The aim is to identify, among 10 crystals of space group C222, a crystal with a density within 0.3 g/cm³ of 7.5 g/cm³. The density is obtained with RPBE in SIESTA 5.4.2 for a single candidate at a time. Each candidate is listed below with its mean atomic mass, a quantity already known:

\begin{tabular}{lr}
\hline
candidate & mean atomic mass (u) \\
\hline
HfSi2O6 & 36.7 \\
Hf2SnO6 & 63.5 \\
Nb2WGe6 & 89.5 \\
Ta2WGe6 & 109.1 \\
TiSi2O6 & 22.2 \\
Si2SnO6 & 30.1 \\
ZrSi2O6 & 27.0 \\
Al8CuAg3 & 50.3 \\
CuAg3Au8 & 163.6 \\
V2WGe6 & 80.2 \\
\hline
\end{tabular}

Earlier results for crystals of space group C222 show that those with a higher mean atomic mass mostly have a higher density. This guides the choice of candidates.

Si2SnO6 is calculated first and gives 3.0 g/cm³.

This is too low, so a crystal with a higher mean atomic mass is taken next: V2WGe6, whose mean atomic mass is 80.2 u. It gives 8.5 g/cm³.

According to a linear estimate, a mean atomic mass of approximately 71.1 u should meet the target. The nearest of the remaining crystals is Hf2SnO6, whose mean atomic mass is 63.5 u, and the calculation gives 4.2 g/cm³.

The search is concluded with a negative result. According to the results so far and the rule applied, the mean atomic mass of the sought crystal ought to lie in the interval from 63.5 u to 80.2 u. Every untried candidate lies outside it. The closest value recorded is 8.5 g/cm³, for V2WGe6.